Adjusting biaxial strain in the (010) plane to reach a target volume per atom in TiVN2 (Pmm2)

This section reports on a search for the biaxial strain in the (010) plane at which TiVN2 (Pmm2) attains a volume per atom of 9.41 Å³, with a tolerance of 0.02 Å³. All runs use r2SCAN in VASP. Runs are possible at -1, 0, +1 and +2 % and at no other settings.

The initial run was made at +1 % and produced 9.28 Å³.

It is established that stretching a crystal usually gives it more volume. Given that the value so far is too low, the next setting to examine is +2 %, and its result is 9.42 Å³.

This lies within the tolerance of the target, and the search is concluded after two runs.